**Determination of the strain along [001] under uniaxial stress that gives VCdAgO4 (Pnma) a prescribed band gap**

Calculations with PBE in VASP 6.6.1 are used to find the strain along [001] under uniaxial stress at which the band gap of VCdAgO4 (Pnma) comes to 1.848 eV, allowing a deviation of 0.004 eV. Calculations can be performed only at the following settings: -3.6, -2.4, -1.2 and 0 %.

The initial run is made at 0 %. It gives 1.862 eV. A value that is too high at the extreme setting used first confines the search to one side. Accordingly, the next run is made at -2.4 % and gives 1.825 eV.

According to a straight line through the last two points, the target lies at about -0.9 %. Of the available settings, -1.2 % is nearest. It yields 1.850 eV. It agrees with the target of 1.848 eV within the tolerance, which concludes the search.